This entry tracks a search for the share of Ge replaced by Al that brings the film height of GeSe2 (sheet) to 3.070 Å, within 0.005 Å, using PBE calculations in GPAW 26.7.0. Bear in mind that we can only look at 0, 8.33, 12.5 and 25 %, since those are the settings for which runs can be done here.

Starting from 25 %, the first result is 3.169 Å. The first run sat at one end of the available settings and its value came out too high. That leaves only the settings on one side, so the next run uses 8.33 %, which gives 3.148 Å. The change went the right way but too little. Pushing on to 0 % gives 3.071 Å. That meets the target within the tolerance, which ends the search after three runs.